### Selecting from crystals of space group P-3m1 by volume per atom

The search covers 13 crystals of space group P-3m1. For each candidate, the unnamed code calculates the volume per atom with PBEsol. The target is 28.3 Å³, with a tolerance of 0.9 Å³.

The search uses the known mean atomic mass of each candidate, given below.

```
candidate  mean atomic mass (u)
Eu2O3                     70.38
GeSb4Te7                 121.07
KBr                       59.50
Si                        28.09
BiTe                     168.29
Fe2Si                     46.59
Al3Pd2                    58.76
Ge2Sb2Te5                114.09
C                         12.01
AlNi2                     48.12
Si2Ge                     42.93
GeSb4Te4                 118.90
Ni                        58.69
```

Earlier results for crystals of space group P-3m1 show that those with a higher mean atomic mass mostly have a larger volume per atom. This guides the choice of candidates. The search begins with Si2Ge, which gives a volume per atom of 20.8 Å³. The value falls short of the target. A crystal with a higher mean atomic mass is chosen next: Eu2O3, at 70.38 u. It gives 14.1 Å³. The result for Eu2O3 does not follow the rule of thumb. It lies further from the target. Other factors besides the mean atomic mass matter. Since the value is too low, the next crystal needs a higher mean atomic mass. GeSb4Te4 has a mean atomic mass of 118.90 u. Its calculated value is 29.8 Å³. The last two results define a straight line in mean atomic mass. This line meets the target near 114.26 u. Ge2Sb2Te5 is nearest to that, at 114.09 u, and gives 28.9 Å³. This is the crystal the search was looking for. It was found after four runs.